### Adjustment of the density of MnWF6 (R-3) by biaxial strain in the (0001) plane

At which biaxial strain in the (0001) plane does the density of MnWF6 (R-3) come to 4.295 g/cm³, to within 0.010 g/cm³? Calculations with PET-OMat-S in UPET are used to answer this. Calculations are available only at the following settings: -1.6, -0.8, 0, +0.8 and +1.6 %.

A first calculation at +0.8 % returns 4.348 g/cm³.

So far the result is too high. It is known that stretching a crystal usually lowers its density. The search therefore moves to +1.6 %, which yields 4.294 g/cm³. This lies within the tolerance around the target of 4.295 g/cm³, and the search ends after two runs.